The question here is which strain along [010] under uniaxial stress brings the transverse strain of AlCl3 (C2/m) to 0.10 % within 0.02 %, and we address it with PBE+D3(BJ) in VASP 6.6.1. Only the settings -1, -0.5, +0.5 and +1 % were available for the calculations, and any answer must be drawn from them.

A first calculation at +0.5 % gives −0.09 %.
The value so far was too low. Because a crystal that is stretched in one direction usually shrinks across it, the next run used −0.5 %, which gave 0.09 %.
The value is therefore acceptable, and the search concludes after two runs in total.